The target is a density of 8.289 g/cm³ ± 0.010 g/cm³ for BiFeO3 (R3c). The biaxial strain in the (0001) plane is varied, and each setting is evaluated with r2SCAN in VASP 6.6.1. Runs can be carried out at 0, +0.75, +1.5 and +2.25 % and at no other settings.

The first setting tested was 0 %, giving 8.370 g/cm³. As the result is too high and stretching a crystal usually lowers its density, the search was moved accordingly. With +0.75 %, 8.287 g/cm³ was obtained. This lies within the tolerance, and the search was completed. If exactly 8.289 g/cm³ is required, interpolation between the runs gives a setting of about +0.732 %.